**Search over pressure for a prescribed lattice parameter a of PtTeSe (P3m1)**

This search determines the pressure that brings the lattice parameter a of PtTeSe (P3m1) to 3.9092 Å, within 0.0010 Å. Calculations use PBE+D3(BJ) and are performed in GPAW. Runs are available only at the following settings: 0, 1, 2 and 3 GPa.

Starting at 0 GPa, the result is 3.9182 Å. The current result is too high. It is known that pressure usually shortens the lattice parameters. Accordingly, 1 GPa is chosen next. Result: 3.9097 Å. The tolerance is met. No further runs are made.